Using MACE 0.3.16 with MACE-MPA-0, I determine which of 11 crystals of space group I-4m2 has a bulk modulus of 194.8 GPa, to within 6.0 GPa, by calculating one candidate after another. Before starting, I collect the known formation energy of each candidate from earlier calculations in a table.

| candidate | formation energy (eV/atom) |
|---|---|
| Na2LaLuO4 | -2.902 |
| SrNiWAs2 | -0.433 |
| In2CuSbSe2 | -0.315 |
| In2CuAsSe2 | -0.380 |
| In2CuBiSe2 | -0.260 |
| Mg3Te2S | -1.039 |
| NbSi2BiO8 | -2.436 |
| LuNbSi2O8 | -3.055 |
| VMnN | -0.608 |
| Al5As4P | -0.510 |
| ZrNiRuSi2 | -0.792 |

In earlier results for crystals of space group I-4m2, the ones with a higher formation energy have mostly shown a lower bulk modulus. This guides which candidate I try next. My first calculation is for In2CuAsSe2. It gives 50.8 GPa. The last value is too low. I continue with Na2LaLuO4, whose formation energy of -2.902 eV/atom is lower, and get 93.0 GPa. With the result below the target, I go to a lower formation energy and calculate LuNbSi2O8 (-3.055 eV/atom). It gives 198.3 GPa. This crystal is the one I was looking for, so the search ends here.